To find a crystal with a mean nearest-neighbour distance of 2.35 Å, within 0.03 Å, among 12 crystals of four elements, we calculate the mean nearest-neighbour distance of the candidates one by one, with r2SCAN in VASP 6.6.1.

The table below lists the known mean atomic mass of each candidate.

```
candidate,mean atomic mass (u)
K2SnPbH6 (P4/mmm),41.0
Ge3Sn2Te4Se (Cm),104.5
Mg4WSiO8 (P3m1),31.2
Zr2HfTa5Si4 (Cmm2),114.8
Ti2TaNbSi8 (Pm),49.5
GaIn3Tl4C6 (Pm),93.1
MgCdSi2As4 (I-4),61.6
Sc3Si2N3O4 (I-4m2),24.8
RbIn2MoF6 (Fm-3m),52.5
TaNb2BiO10 (Amm2),52.6
ZnCd5SeS5 (P2),72.2
ZnCd3Te3Se (Amm2),108.0
```

For crystals of four elements, earlier results suggest that where the mean atomic mass is higher, the mean nearest-neighbour distance is mostly larger as well. That points us toward the next candidate. The first candidate is ZnCd3Te3Se, and its mean nearest-neighbour distance comes out as 2.66 Å. That is too high, so we turn to a crystal with a lower mean atomic mass: ZnCd5SeS5, whose mean atomic mass is 72.2 u. It gives 2.47 Å. From a linear estimate based on the last two results, the target lies at a mean atomic mass of about 49.6 u. The nearest remaining candidate, Ti2TaNbSi8 with 49.5 u, gives 2.50 Å. Contrary to the rule of thumb, Ti2TaNbSi8 took us further from the target. The mean atomic mass alone does not decide the outcome, and we carry on. Since the value is too high, we pick a candidate with a lower mean atomic mass. That is K2SnPbH6, at 41.0 u, which yields 2.35 Å. This crystal satisfies the requirement, and we can stop after four runs.